Tuning the transverse strain of NaAlPt3 (P6/mmm) by strain along [0001] under uniaxial stress

To find the strain along [0001] under uniaxial stress at which NaAlPt3 (P6/mmm) had a transverse strain of 0.30 %, within 0.05 %, a series of PET-OMAD-S calculations was run in UPET 0.3.1. The calculations were restricted to the settings -2, -1, +1 and +2 %, and no other values were accessible.

The first run, at +1 %, gave -0.24 %. Because a crystal that is stretched in one direction usually shrinks across it, and the value obtained so far was too low, the appropriate next setting was -2 %. It gave 0.58 %. Drawing a straight line through the last two results placed the target near -1.0 %. The closest setting available was -1 %, and it gave 0.28 %. That value was close enough to 0.30 %, and no further runs were made. In total the search took three runs.